Change in volume per atom of VInSnC (P3m1) as a function of pressure

A series of PBE calculations with GPAW was used to identify the pressure at which the change in volume per atom of VInSnC (P3m1) comes to -3.5 %, within 0.1 %. Calculations are available only at the following settings: 0.5, 1, 1.5 and 2 GPa.

At 1 GPa, the calculation gives -1.9 %. As the result lies above the target and a single run does not indicate which way to proceed, we tried 0.5 GPa, which gives -1.0 %. Drawing a straight line through the two most recent runs gives an estimate of about 1.89 GPa. The nearest setting available is 2 GPa, which yields -3.5 %. The result is within the tolerance, so no further runs were required.